**Finding a crystal with the right band gap among crystals of space group C222 that contain oxygen**

The task is to find, among 8 crystals of space group C222 that contain oxygen, a crystal with a band gap of 1.7 eV, to within 0.1 eV, calculating one candidate at a time with WC in Quantum ESPRESSO. The geometries used here come from an earlier relaxation with PBEsol. Here is the mean atomic mass for each candidate, known before we start:

\begin{tabular}{lr}
\hline
candidate & mean atomic mass (u) \\
\hline
ZrHfTi2O8 & 41.1 \\
ZrTi3O8 & 30.2 \\
Ge3SnO8 & 38.7 \\
Zr2HfTiO8 & 44.7 \\
ZrSi4GeO12 & 26.0 \\
GeSn3O8 & 46.4 \\
HfSi2O6 & 36.7 \\
ZrSi2O6 & 27.0 \\
\hline
\end{tabular}

What guides the choice is a trend in earlier results for crystals of space group C222 that contain oxygen: where the mean atomic mass is higher, the band gap is mostly smaller.

First up is ZrTi3O8, which gives 2.3 eV.

The value lies above the target. A crystal with a higher mean atomic mass should help, so Ge3SnO8 (38.7 u) is next, giving 1.7 eV.

So the search stops here, since this crystal is the one we were after, found after two runs.